The question here is which of 13 crystals of space group P4mm has an electronic permittivity of 5.39, within 0.08. The electronic permittivity is calculated one candidate at a time with r2SCAN in the unnamed plane-wave code.

The table below lists the band gap of each candidate, taken from earlier calculations.

```
candidate    band gap (eV)
Ba2IBrF2              4.90
BaSrCu2S2F2           2.02
MgTiO3                3.41
LiNbO3                2.44
PbZrO3                2.60
Sr2Cu2SeSF2           1.89
SrTiO3                2.27
CaTiO3                2.63
Th2SeSO2              1.39
Cs2Ca2AsP             1.95
BaTiO3                2.22
Cs2Ca2SbAs            2.06
Sr2Li2SeSF2           3.89
```

Among crystals of space group P4mm, the electronic permittivity has mostly been found to decrease as the band gap becomes larger in earlier results, so this helped decide which candidate to try next. The first candidate is Ba2IBrF2, and its electronic permittivity comes out as 3.23. The result lies below the target, so CaTiO3 is tried next, as its band gap is smaller (2.63 eV). It gives 4.96. The last two results give a straight line. The target lies at a band gap of about 2.07 eV. Of the candidates left, Cs2Ca2SbAs is closest (2.06 eV). It gives 5.51. A straight line through the two latest results points to a band gap near 2.18 eV. The remaining candidate closest to this is BaTiO3 (2.22 eV). The calculation yields 5.46. This matches the target of 5.39 within the tolerance, so the search among the crystals ends here.